At which biaxial strain in the (010) plane does the volume per atom of AlGaCd3SnO8 (Cm) come to 12.95 Å³, within 0.02 Å³? We answer this with PBE calculations in VASP. Runs are available at -2, -1, 0, +1 and +2 % and at no other setting.

We start at +1 % and obtain 13.19 Å³. With the value too high, the study turns to the side that the physics favours, because stretching a crystal usually gives it more volume. It runs -1 % and obtains 12.95 Å³. With this the search reaches 12.95 Å³ within the tolerance and stops.